The question here is at which shear strain between [001] and [110] the mean nearest-neighbour distance of LiZn (Fd-3m) reaches 2.5819 Å, within 0.0050 Å. We'll answer it with r2SCAN calculations in the unnamed plane-wave code. We can only run it at 0, +1.8, +3.6 and +5.4 %, so those are the settings to pick from.

Starting at +5.4 %, we get 2.5684 Å. Too low on the first try, and that was at the end of the range, so there is nothing further in that direction. We go to +1.8 %, which comes out at 2.6165 Å. From a straight line through the last two runs, the target should be around +4.4 %. We run at +3.6 %, the nearest available setting, and get 2.5925 Å. We end up between +3.6 % and +5.4 %, two adjacent settings whose results straddle 2.5819 Å. Neither is close enough. If we pick the nearer, that's +3.6 % at 2.5925 Å, and a straight line between the two results crosses the target at around +4.4 %.